My question here is simple: what share of As replaced by P brings the volume per atom of ZnInAsTe (R3m) to 28.269 Å³, give or take 0.070 Å³? To find out, I ran HISS calculations in the unnamed code. I could only run the calculations at 0, 33.3, 66.7 and 100 %, so the answer has to come from those settings.

I started at 100 % and got 26.733 Å³.

Because I had started at an extreme setting and fallen short, there was only one direction left to go. I moved to 66.7 % and obtained 27.218 Å³.

The last step helped but was not enough. Going on to 33.3 %, I obtained 27.715 Å³.

I moved the right way but fell short, so next came 0 %, which gives 28.224 Å³.

This is within the tolerance, so the search is over.

The following table collects each of the runs mentioned so far, from first to last.

```
share replaced (%)  volume per atom (Å³)
100                               26.733
66.7                              27.218
33.3                              27.715
0                                 28.224
```